### Matching a required band gap within crystals that contain lithium

I am looking for a crystal among 9 crystals that contain lithium whose band gap is 6.57 eV, give or take 0.20 eV. Each candidate is calculated separately with HSE06 in the unnamed code. The geometries come from an earlier relaxation with PBEsol.

The mean atomic mass of each candidate is known in advance, as listed here.

| candidate | structure | mean atomic mass (u) |
|---|---|---|
| LiMn2FeO6 | R3 | 26.87 |
| LiWO3 | R-3c | 47.76 |
| LiCdBi | P4/nmm | 109.44 |
| Cs2LiSbI6 | Fm-3m | 115.59 |
| Li2TaNbO6 | R3 | 38.37 |
| Li2CO3 | C2/m | 12.31 |
| Li2TiWO6 | P4/m | 34.16 |
| Li4TaNb2BiO12 | R3 | 39.77 |
| LiCuBrCl | P3m1 | 46.46 |

Earlier results for crystals that contain lithium show that those with a higher mean atomic mass mostly have a smaller band gap. This relation guides the choice among the candidates.

First run: LiCuBrCl, giving 3.20 eV.

That is too low, so the next candidate should have a lower mean atomic mass. I chose Li2CO3, whose mean atomic mass is 12.31 u. It gives 6.51 eV.

That matches the target of 6.57 eV, and the search ends after two runs.